## Finding the uniaxial strain along z that gives AgInTe2 (chalcopyrite) a chosen volume per atom

The aim is to find the uniaxial strain along z that gives AgInTe2 (chalcopyrite) a volume per atom of 31.16 Å³, to within 0.05 Å³. Runs with LDA in the unnamed plane-wave code settle the question. Runs are available only at the following settings: -3, -2.25, -1.5, -0.75 and 0 %.

At -3 %, the starting point, the result is 30.93 Å³. Going to -2.25 % is the natural next step, because the value is too low and stretching a crystal usually gives it more volume. The run at -2.25 % gives 31.17 Å³. This is close enough to 31.16 Å³, so no further runs are needed. To hit 31.16 Å³ exactly, interpolation between the runs gives a setting of about -2.281 %.